**Searching crystals that contain carbon for a wanted density**

Here we have 12 crystals that contain carbon, and we look for one with a density of 12.9 g/cm³, within 0.3 g/cm³. The density is calculated for one candidate at a time with PET-OMat-S in UPET. We already have the mean atomic mass for all candidates, as listed here:

```
candidate            mean atomic mass (u)
Ta4WCN4 (P3m1)                         98
ZrTi2CN2 (P3m1)                        38
TiMoSiC3 (P3m1)                        35
NbVCN (Pmm2)                           42
Ta3NbC2 (P3m1)                        110
SiC (Pmma)                             20
TiVCr4C4 (C2/m)                        35
Hf2VCN2 (Imm2)                         75
Si6Ge7Pb2C (P3m1)                      69
Zr4Al3C6 (P6_3/mmc)                    40
ZrMoC (I4_1md)                         66
Si2Ge3Pb2C (Fmm2)                      88
```

For crystals that contain carbon, a higher mean atomic mass mostly goes with a higher density, as earlier results show. That helps us decide which candidate to try.

The first candidate is TiVCr4C4, which gives 6.0 g/cm³. Since the result is too low, the next candidate should have a higher mean atomic mass. We take Si2Ge3Pb2C (88 u) and get 6.2 g/cm³. We are below the target, which points to a higher mean atomic mass. The next candidate is Ta3NbC2, with a mean atomic mass of 110 u, and it gives 13.0 g/cm³. With 13.0 g/cm³ for Ta3NbC2, we have reached the target of 12.9 g/cm³, after three runs.